## Finding the biaxial strain in the (001) plane that gives NbW2CN2 (Cm) a target density

For NbW2CN2 (Cm), we look for the biaxial strain in the (001) plane at which the density comes to 13.33 g/cm³ within 0.03 g/cm³. All runs use PBEsol and are done in VASP. Runs can be done at -0.75, 0, +0.75 and +1.5 %, but not at any setting in between or beyond.

The first run, at 0 %, gives 13.41 g/cm³. So far the value is too high. Since stretching a crystal usually lowers its density, the next setting to try is +0.75 %, which gives 13.28 g/cm³. We stop here without a hit. The results for 0 % and +0.75 % bracket 13.33 g/cm³, and no setting lies between these two. Neither is within the tolerance. The closer one is +0.75 %, giving 13.28 g/cm³, and a straight-line estimate puts the target at about +0.46 %.